Which of the crystals that contain aluminium has the effective hole mass I want?

Here the task is to find, among 9 crystals that contain aluminium, a crystal whose effective hole mass is 0.26 mₑ, with a tolerance of 0.02 mₑ. Each candidate is calculated separately with PW91, running SIESTA. The geometries used here come from an earlier relaxation with PBEsol, which is a different method. From earlier calculations I already know the band gap of each candidate:

```
candidate         band gap (eV)
AlGa5As6 (P3m1)           0.709
AlB2PN2 (Cm)              1.016
AlInP2 (R3m)              1.375
Al5GaSb6 (P3m1)           0.637
Al5GaN6 (P3m1)            3.619
AlGaB2N4 (Amm2)           3.178
Al5GaP6 (P3m1)            1.707
Sc2Al3In2N7 (Cm)          2.302
Sc2AlGaO6 (R3)            4.404
```

Among crystals that contain aluminium, a larger band gap has mostly gone with a larger effective hole mass in earlier results, so I let that steer the search.

I start with Al5GaN6, whose effective hole mass comes out at 0.76 mₑ.

The result is too high. The next candidate should have a smaller band gap, so I take Sc2Al3In2N7, with 2.302 eV, and obtain 0.53 mₑ.

A straight line through the last two results puts the target at a band gap of about 0.756 eV. Of the crystals left, AlGa5As6 comes nearest, at 0.709 eV, and it gives 0.10 mₑ.

From a linear estimate based on the last two results, the target should lie near a band gap of 1.302 eV. The closest remaining candidate is AlInP2 (1.375 eV). It gives 0.27 mₑ.

This is close enough to the target of 0.26 mₑ, so I stop here with this crystal after four runs.